The question in this section is which of 9 crystals of space group R3 has a band gap of 3.3 eV, to within 0.2 eV. The band gap was calculated one candidate at a time with PBEsol in the unnamed plane-wave code. Values of the formation energy from earlier calculations are available for all the candidates and are listed in the table.

```
candidate      formation energy (eV/atom)
Li2VBiO6                            -1.77
InNi2PO6                            -1.34
LaSc2GaO6                           -3.13
Pd4Si3Ge                            -0.44
Mg2SiGeO6                           -2.52
TiAl3O6                             -2.97
SrCa2Ga3Ge3H3                       -0.50
ScGaIn2O6                           -2.17
KLiTa2O6                            -2.70
```

Previous results indicate that, for crystals of space group R3, those with a higher formation energy tend to have a smaller band gap. I used this to select the candidates.

1. The calculation for Mg2SiGeO6, the first candidate, gives 4.7 eV.
2. The value is above the target, so the next candidate has a higher formation energy. This is Li2VBiO6 (-1.77 eV/atom), which gives 1.2 eV.
3. The last two results give a linear estimate of about -2.22 eV/atom for the formation energy. Among those left, ScGaIn2O6 comes nearest at -2.17 eV/atom, and its result is 2.4 eV.

The search therefore ended without a match. On the basis of the results so far and the rule guiding the search, the crystal being sought should have a formation energy between -2.52 eV/atom and -2.17 eV/atom, yet none of the untried candidates falls within that range. The closest result was that of ScGaIn2O6, at 2.4 eV.